Goal: find the strain along [001] under uniaxial stress at which NiWPb2O6 (Fm-3m) has a uniaxial stress of −3.5 GPa, give or take 0.3 GPa. Method: PBEsol in VASP 6.6.1. For this check, the available settings are -2, -1, +1 and +2 %, so the answer has to come from one of those.

First run at +2 %: 2.9 GPa. The value so far is too high. Since more stretching needs more tensile stress, the next run goes to −1 %, which gives −1.7 GPa. A straight line through the last two runs reaches the target at about −2.2 %. The nearest available setting is −2 %, which gives −3.5 GPa. Good enough. The search ends here, after three runs in total.

For reference, these are all the runs from this search, in the order they were carried out.

```
strain (%)	uniaxial stress (GPa)
2	2.9
-1	-1.7
-2	-3.5
```